A screen of films with (10-10) faces for a target surface energy

We searched 11 films with (10-10) faces for a surface energy of 1.92 J/m² (within 0.08 J/m²). The surface energy of each candidate was computed in turn with MACE-MPA-0 in MACE. For reference, the table below lists the mean nearest-neighbour distance of each candidate, taken from earlier calculations.

| candidate | crystal structure | film | mean nearest-neighbour distance (Å) |
|---|---|---|---|
| Cu3AuSn4(10-10) | P-3m1 | 11.0 Å | 2.6339 |
| CuSn(10-10) | NiAs type | 3.6 Å | 2.5964 |
| ZrHf2C3(10-10) | P-3m1 | 11.4 Å | 2.2283 |
| Al3CoNi2(10-10) | P-3m1 | 7.0 Å | 2.4101 |
| NbN(10-10) | NiAs type | 5.2 Å | 2.1426 |
| Mn3Ir(10-10) | P6_3/mmc | 4.5 Å | 2.5242 |
| Ti4Al2CN(10-10) | P-3m1 | 13.1 Å | 2.2373 |
| VGaC2(10-10) | P6_3mc | 11.4 Å | 1.8957 |
| AuSn(10-10) | NiAs type | 7.6 Å | 2.8248 |
| PdSb(10-10) | NiAs type | 3.6 Å | 2.6924 |
| Ni2Pd(10-10) | CdI2 type | 11.4 Å | 2.4653 |

Earlier work on films with (10-10) faces shows that their mean nearest-neighbour distance and surface energy mostly move in opposite directions: a larger mean nearest-neighbour distance tends to mean a lower surface energy. This informs our choice.

1. Calculating AuSn(10-10) first, we find a surface energy of 0.48 J/m².
2. Since the value is too low, the next candidate should have a smaller mean nearest-neighbour distance. We chose Al3CoNi2(10-10), with 2.4101 Å, and found 1.95 J/m².

That result lies within the tolerance, which makes this crystal the one sought. The search took two runs in total.